Calculations with r2SCAN in the unnamed code locate the share of In replaced by Ga at which the density of InBPN (P3m1) comes to 5.09 g/cm³, accepting a deviation of 0.03 g/cm³. We compute this quantity only at 0, 33.3, 66.7 and 100 %.

The search begins at 33.3 %, which yields 4.91 g/cm³. This lies below the target, and one point cannot show how the value changes, so a second run follows at 66.7 %. It gives 4.69 g/cm³.

Drawing a straight line through the two latest results places the target at about 6 %. At the nearest setting, 0 %, we find 5.10 g/cm³. The result meets the tolerance, and no further runs are needed.